The aim is to find the pressure for which Ba2ZrTiO6 (Pmm2) has a mean nearest-neighbour distance of 2.1119 Å, to within 0.0010 Å. Calculations with r2SCAN+D3(BJ)-ATM, carried out in the unnamed code, serve this purpose. Calculations can be performed only at the following settings: 0, 3, 6, 9 and 12 GPa.

At 0 GPa, the first run produces a value of 2.1386 Å.

The result so far is too high. The relation that pressure usually brings the atoms closer together determines the side on which the search continues, and the calculation at 6 GPa yields 2.1237 Å.

A straight line through the last two runs reaches the target at about 10.8 GPa. The nearest available setting is 12 GPa, which gives 2.1112 Å.

With this result the target of 2.1119 Å is met within the tolerance, and the search is complete.